## Selecting from crystals of two elements a crystal of given transverse speed of sound

Which of 14 crystals of two elements attains a transverse speed of sound of 4.72 km/s, within a tolerance of 0.20 km/s? Candidates are calculated in turn, at the r2SCAN+D4 level in VASP. The mean atomic mass is already known for every candidate and is listed in the following table.

| candidate | mean atomic mass (u) |
|---|---|
| Ga2Au (antifluorite) | 112.14 |
| MgTe (zinc blende) | 75.95 |
| InN (zinc blende) | 64.41 |
| Cu2O (Pn-3m) | 47.70 |
| MgO (zinc blende) | 20.15 |
| CaCd (CsCl type) | 76.24 |
| MgSe (zinc blende) | 51.64 |
| BN (zinc blende) | 12.41 |
| Al2Au (antifluorite) | 83.64 |
| BeS (zinc blende) | 20.54 |
| MgS (zinc blende) | 28.18 |
| AlP (zinc blende) | 28.98 |
| CdS (rock salt) | 72.23 |
| ZnSe (zinc blende) | 72.18 |

In earlier results for crystals of two elements, the mean atomic masses and transverse speeds of sound have mostly moved in opposite directions, a higher mean atomic mass usually meaning a lower transverse speed of sound. The selection follows this pattern.

The calculation for MgTe, the first candidate, yields 1.89 km/s.

Being too low, the result points towards a lower mean atomic mass. The choice falls on Cu2O (47.70 u), which gives 1.02 km/s.

Against expectation, Cu2O lies further from the target than before, which shows that the mean atomic mass alone does not decide the outcome. We proceed with the search. The next candidate, BN, has a lower mean atomic mass, namely 12.41 u, since the last result was too low. Its value is 10.75 km/s.

Joining the last two results by a straight line suggests a mean atomic mass near 34.28 u. Among those left, AlP (28.98 u) is the nearest and gives 4.69 km/s.

The result agrees with the target of 4.72 km/s to within the tolerance, so this crystal is the one required.